Using SIESTA 5.4.2 at the PBE+U level, we search for the pressure at which the lattice parameter a of MnHO2 (P2_1/c) equals 5.1344 Å within 0.0090 Å. Runs could be performed exclusively at 0, 4, 8 and 16 GPa, and no intermediate settings were considered.

The search starts at 0 GPa and returns 5.3154 Å.

The value obtained so far is too high. Since pressure usually shortens the lattice parameters, the next run used 4 GPa, which gave 5.2575 Å.

A straight line through the last two runs reaches the target at approximately 12.5 GPa. The nearest available setting, 16 GPa, gives 5.1298 Å.

The result agrees with the target of 5.1344 Å within the tolerance, which concludes the search.